The task here is to find, among 11 crystals that contain magnesium, a crystal whose elastic constant C11 is 278.25 GPa within 8.00 GPa. Each candidate is calculated in turn with LDA in VASP.

We begin from the volume per atom of the candidates, taken from earlier calculations and given in the table that follows.

| candidate | structure | volume per atom (Å³) |
|---|---|---|
| LiMgN | half-Heusler | 9.9 |
| MgZn2CdO4 | P4/mmm | 10.3 |
| MgGeN2 | R3m | 11.7 |
| Mg2SiSnN4 | I-4 | 11.9 |
| Mg2VO4 | spinel | 10.0 |
| MgHgS2 | R3m | 23.3 |
| MgRh | CsCl type | 14.2 |
| Mg3TeS2 | P3m1 | 25.1 |
| MgZn3Se4 | Pm-3m | 18.3 |
| MgBe2P2 | P-3m1 | 13.8 |
| MgZnSi2O6 | R3 | 8.7 |

Among crystals that contain magnesium, a larger volume per atom mostly goes with a lower elastic constant C11, as earlier results show. This tells us which candidates to try first. We begin with Mg3TeS2, whose elastic constant C11 comes out at 78.94 GPa. The result lies below the target, and we therefore turn to a crystal with a smaller volume per atom: MgRh, whose volume per atom is 14.2 Å³. It gives 203.31 GPa. This is too low, so the next candidate should have a smaller volume per atom. We take MgZn2CdO4, with a volume per atom of 10.3 Å³, and obtain 290.33 GPa. We are above the target, so a crystal with a larger volume per atom comes next. For MgGeN2, with 11.7 Å³, the value is 279.30 GPa. This is close enough to the target of 278.25 GPa, so this is the crystal we set out to find.